The aim is to find the pressure at which the lattice parameter a of HfTaNbN3 (Imm2) comes to 3.094 Å, within 0.002 Å. Calculations with PBEsol in VASP are used for this. Calculations are possible at 0, 4, 8 and 16 GPa and at no other settings.

At 16 GPa, the first calculation yields 3.061 Å. The value obtained is too low. Physically, pressure usually shortens the lattice parameters. The search accordingly proceeds to 8 GPa, with a result of 3.082 Å. Drawing a straight line through the last two results places the target at about 3.4 GPa. The run is made at 4 GPa, the nearest setting, and gives 3.094 Å. This is within the tolerance, and the search ends here.